Our goal is a crystal with a density of 6.35 g/cm³, allowing 0.20 g/cm³ either way. There are 14 crystals that contain niobium to choose from, and each calculation, done with SevenNet-l3i5 in SevenNet, covers one of them. For every candidate the mean atomic mass is already known. Here it is:

```
candidate   structure  mean atomic mass (u)
NbBiO4          I-4m2                  61.0
Nb3Ga           Pm-3n                  87.1
TaNb2VO10        P4mm                  41.3
TiNb3O8          C2/m                  37.9
TaNbH2O6          R-3                  37.2
Ba2HfNbO6      P4/mmm                  64.2
NbAlN2            P-6                  37.0
Ti4NbN5          C2/m                  35.4
NbBiO4           Cmmm                  61.0
K2NbBiO6        Fm-3m                  47.6
Ta3NbAl4       I4/mmm                  93.0
HfTiNb2Si8       Amm2                  53.1
Nb4BPS2         P-3m1                  59.7
Nb2WMo3          Cmm2                 109.6
```

For crystals that contain niobium, earlier results show the mean atomic mass and the density mostly rising together, so a higher mean atomic mass suggests a higher density. That guides our choice.

Starting with NbBiO4 (Cmmm), we get 6.94 g/cm³. Too high a result points to a lower mean atomic mass, and HfTiNb2Si8, at 53.1 u, is calculated next, yielding 5.78 g/cm³. A straight line through the last two results puts the target at a mean atomic mass of about 57.0 u. Of the remaining candidates, Nb4BPS2 comes nearest (59.7 u), and it gives 6.48 g/cm³. So this crystal is the one we were looking for.